# Search among crystals of four elements for a target Debye temperature

To identify which of 12 crystals of four elements reaches a Debye temperature of 413 K, within 10 K, the candidates are calculated in turn with PBE in the unnamed plane-wave code.

The volume per atom of each candidate is known from earlier calculations and is listed below.

| candidate | volume per atom (Å³) |
|---|---|
| ScGaIn2O6 (P-6m2) | 12.6 |
| HfTa2Mo2C5 (C2/m) | 11.2 |
| CaMgHf2P4 (P4/mmm) | 19.4 |
| Li2NbBiO6 (R-3) | 11.6 |
| MgZnGe4O10 (Amm2) | 11.1 |
| AlGa4InAs6 (C222) | 24.6 |
| Y2NiPtSb2 (P-4m2) | 22.9 |
| Y2GeSnO7 (Cm) | 15.3 |
| Y2Si3N4O3 (P-42_1m) | 12.0 |
| ScAlIn2N4 (Cm) | 14.2 |
| Lu2AlGaO6 (R3) | 11.1 |
| AlGa2In2Sb5 (R3m) | 32.6 |

It is known from earlier results for crystals of four elements that the Debye temperature is mostly lower when the volume per atom is larger. The search is directed accordingly.

The search starts with Y2GeSnO7, giving 383 K. As the value is too low, ScGaIn2O6 is calculated next, its volume per atom being smaller at 12.6 Å³. The result is 477 K. From a linear estimate through the last two results, the target corresponds to a volume per atom of about 14.4 Å³. The closest remaining candidate is ScAlIn2N4, with 14.2 Å³, which yields 460 K. No crystal was found. To reach 413 K, a volume per atom between 14.2 Å³ and 15.3 Å³ would be required according to the results and the search rule, and no untried candidate has one. The value for Y2GeSnO7, 383 K, came closest.